The goal is the strain along [001] under uniaxial stress at which MgCu4Sn (F-43m) has a volume per atom of 14.199 Å³, to within 0.006 Å³. Each run uses r2SCAN in VASP. The choice of setting is limited to -2.25, -1.5, -0.75 and 0 %.

The first setting tried is 0 %. It yields 14.244 Å³. Current value: too high. Because stretching a crystal usually gives it more volume, we move to −0.75 %. Result: 14.202 Å³. That is within the tolerance, so no further run is needed. Total: two runs.